**Locating the pressure at which CeO2 (fluorite) reaches a set band gap**

We search for the pressure that brings the band gap of CeO2 (fluorite) to 3.64 eV, allowing 0.01 eV, using HSE06 in VASP. All crystals entered the calculations in structures previously relaxed with PBEsol. We can run the calculation at 0, 2, 4 and 6 GPa, but not at any other setting.

The first run, at 0 GPa, gives 3.60 eV. Run one was made at the edge of the available settings. Its value was too low, which leaves settings on one side only. Setting 4 GPa comes next and gives 3.68 eV.

From the last two runs, a linear estimate gives 2.0 GPa. At 2 GPa, the closest available setting, the result is 3.64 eV. This is within the tolerance, so the search stops here.